How to search crystals that contain tungsten for a target maximum zone-centre phonon frequency without LO shift

Here we search among 16 crystals that contain tungsten for a maximum zone-centre phonon frequency without LO shift of 443.6 cm⁻¹. A result within 30.0 cm⁻¹ counts as a match. We calculate the candidates one after another with PET-MAD-S 1.6 in UPET 0.3.1.

Earlier calculations give us the volume per atom of every candidate. These values are collected in the following table.

| candidate | structure | volume per atom (Å³) |
|---|---|---|
| IrWO6 | P4/mmm | 13.441 |
| WCS | C2/m | 11.741 |
| AlHgW2O8 | C2/c | 11.599 |
| Ti2WSnS8 | C2/m | 20.494 |
| Li3WCl6 | Fm-3m | 22.762 |
| AlWCN | P3m1 | 11.724 |
| WPbO5 | Pc | 13.752 |
| TaNbWC3 | Imm2 | 10.936 |
| NbW3 | P4/mmm | 16.430 |
| Ti3WSi4 | Pmm2 | 14.632 |
| WMo2N3 | Cm | 9.986 |
| Li6WSnS8 | P-42m | 27.319 |
| PtWGe2 | Heusler | 15.041 |
| K2TlWF6 | Fm-3m | 19.797 |
| NbW4 | C2/m | 16.345 |
| Ti2TaW | Heusler | 16.679 |

Earlier results for crystals that contain tungsten show that those with a larger volume per atom mostly have a lower maximum zone-centre phonon frequency without LO shift. We can use this to guide our choice among the candidates.

We begin the search with Li3WCl6. The result is 359.1 cm⁻¹. Too low, so next comes Ti2WSnS8 with a smaller volume per atom of 20.494 Å³, giving 387.8 cm⁻¹. A linear estimate from the last two results suggests a volume per atom of about 16.084 Å³. Among the crystals still left, NbW4 is nearest, at 16.345 Å³. Its result is 209.8 cm⁻¹. Here the rule of thumb fails: NbW4 takes us away from the target. The volume per atom is a useful guide, but not the only thing that counts. We go on to the next step. Since the value is too low, a crystal with a smaller volume per atom is chosen next. This is WCS, with 11.741 Å³, and it gives 922.6 cm⁻¹. From a straight line through the two most recent results, we aim for a volume per atom of about 14.835 Å³. The nearest candidate left is Ti3WSi4, at 14.632 Å³, and the calculation gives 428.9 cm⁻¹. Because this result is within the tolerance, this crystal is the one we were looking for.